Question: at which pressure does the change in volume per atom of CuO (P4_2/mmc) reach -3.9 %, within 0.2 %? Calculations with PET-MAD-S 1.6 in UPET answer it. The calculations can be done at 2, 4, 6 and 8 GPa and at no other setting.

A first calculation at 2 GPa yields -1.4 %. A value that is too high at an end setting leaves one direction open. The search takes that direction. 4 GPa gives -2.7 %. A straight line through the last two runs reaches the target at about 5.8 GPa. The nearest available setting is 6 GPa. It gives -4.0 %. The tolerance is met. The search stops here.